I want to find, among 8 crystals of space group I4mm, one with a bulk modulus of 67.07 GPa within 1.00 GPa. Each candidate is calculated separately with HSE06 in the unnamed plane-wave code. I start from the volumes per atom found in earlier calculations, listed here for each candidate.

| candidate | volume per atom (Å³) |
|---|---|
| BaAl2AuGe | 22.3 |
| In4Bi3Sb | 30.2 |
| SrCuGe3 | 20.2 |
| BaSr3Sb2O | 32.0 |
| BaAuSi2Ge | 21.3 |
| SrAuGe3 | 21.7 |
| SrAgGe3 | 22.1 |
| BaSr2CaSb2O | 31.3 |

I choose using a trend from earlier results for crystals of space group I4mm: where the volume per atom is larger, the bulk modulus is mostly lower.

1. First I calculate SrAgGe3: 61.99 GPa.
2. To bring the value up I need a smaller volume per atom, so I calculate SrCuGe3 (20.2 Å³) and find 66.92 GPa.

This is the crystal I was looking for, found after two runs.